Problem: at which biaxial strain in the (001) plane does the volume per atom of SrS (rock salt) reach 26.01 Å³, to within 0.07 Å³? This is answered by calculations with PBEsol in VASP. The available settings are -1.5, -0.75, 0, +0.75 and +1.5 %. Runs cannot be performed anywhere else.

At 0 % the result is 26.68 Å³. The current result is too high. Given that stretching a crystal usually gives it more volume, −1.5 % is the sensible next choice, and it yields 26.01 Å³. This is within the tolerance of the target, so the search ends here.